The target is a phonon-limited hole mobility at 300 K of 622.74 cm²/(V s) for GaBP2 (P-4m2), within 4.00 cm²/(V s). I varied the biaxial strain in the (001) plane and calculated each setting with PBEsol in Quantum ESPRESSO. Mobilities combine HSE06 bands (VASP) with GGA electron–phonon couplings (Quantum ESPRESSO). The runs are limited to 0, +1, +2 and +3 %.

The first run, at 0 %, gives 634.77 cm²/(V s). My first run sat at the very end of the available settings. Its value came out too high. So the search can only move in one direction. I ran +1 % next. The result is 623.92 cm²/(V s). That is within the tolerance, so the search stops here.